This section locates the biaxial strain in the (001) plane at which the calculated mean nearest-neighbour distance of ScAlN2 (P-4m2) equals 1.9525 Å, within 0.0007 Å. All runs use PBEsol in Quantum ESPRESSO 7.5. Only the settings -2.4, -1.6, -0.8 and 0 % are admissible for the calculations.

At 0 %, the initial calculation yields 1.9660 Å. The value obtained so far is too high. It is known that stretching a crystal usually moves its atoms apart, so the search moves to -0.8 % and obtains 1.9617 Å.

A linear estimate from the last two points places the target near -2.51 %. We run the closest setting, -2.4 %, and obtain 1.9525 Å. This lies within the tolerance, and the search ends after three runs.